**The transverse speed of sound of crystals of space group P-43m: locating a target value**

Calculations with PET-OMAD-S in UPET are used to search 11 crystals of space group P-43m for one with a transverse speed of sound of 2.88 km/s, within 0.06 km/s. Only one candidate is calculated at a time. The mean nearest-neighbour distance of each candidate is known from earlier calculations and is listed in the table below.

| candidate | mean nearest-neighbour distance (Å) |
|---|---|
| Cu4Br3Cl | 2.34 |
| In4BiP3 | 2.61 |
| Be3HgTe4 | 2.50 |
| Zr3HfNi4Sn4 | 2.62 |
| Li4ZnCd3As4 | 2.63 |
| MgCd3Te4 | 2.80 |
| B4SbAs3 | 2.11 |
| Hg4TeSe3 | 2.69 |
| Zn4Te3Se | 2.53 |
| SiGe7 | 2.43 |
| Cd4TeSe3 | 2.66 |

Among crystals of space group P-43m, a larger mean nearest-neighbour distance has mostly been found to go with a lower transverse speed of sound. The choice of candidates is guided accordingly.

The first candidate is Li4ZnCd3As4, and its transverse speed of sound is found to be 2.51 km/s. As the result is too low, Zn4Te3Se is taken next, its mean nearest-neighbour distance of 2.53 Å being smaller. The calculation gives 2.06 km/s. The outcome for Zn4Te3Se moves away from the target, so the mean nearest-neighbour distance is seen to be an imperfect guide. The search is continued with the remaining candidates. As the result is too low, SiGe7 is taken next, its mean nearest-neighbour distance of 2.43 Å being smaller. The calculation gives 2.86 km/s. This crystal is therefore the one sought, and the search is ended.